# Finding a given band gap among crystals that contain gallium

The band gap of 10 crystals that contain gallium is calculated one by one with HSEsol (unnamed code) until one reaches 4.98 eV within 0.20 eV. Relaxation was done separately, with PBEsol. Mean atomic mass of each candidate, already known:

<table>
<tr><th>candidate</th><th>mean atomic mass (u)</th></tr>
<tr><td>Sc3GaN4 (R-3m)</td><td>32.6</td></tr>
<tr><td>ScGaO3 (R-3)</td><td>32.5</td></tr>
<tr><td>GaGeSbTe4 (I-4m2)</td><td>110.6</td></tr>
<tr><td>GaTlTe2 (I4/mcm)</td><td>132.3</td></tr>
<tr><td>GaInSbAs (R3m)</td><td>95.3</td></tr>
<tr><td>GaCuSe2 (P3m1)</td><td>72.8</td></tr>
<tr><td>AlGa3SbAs2P (Cm)</td><td>67.3</td></tr>
<tr><td>Al2GaTlBAs5 (R3m)</td><td>71.3</td></tr>
<tr><td>YGaO3 (R32)</td><td>41.3</td></tr>
<tr><td>AlGaO3 (C2/m)</td><td>28.9</td></tr>
</table>

The choice of candidates relies on earlier results for crystals that contain gallium, in which a higher mean atomic mass has mostly come with a smaller band gap. Began with GaTlTe2, which gives 0.61 eV. To bring the result up, AlGa3SbAs2P is calculated next, with a lower mean atomic mass of 67.3 u. It gives 1.14 eV. This is too low, so the next candidate has a lower mean atomic mass: AlGaO3, with 28.9 u. It gives 5.16 eV. This is the crystal sought. Search closed.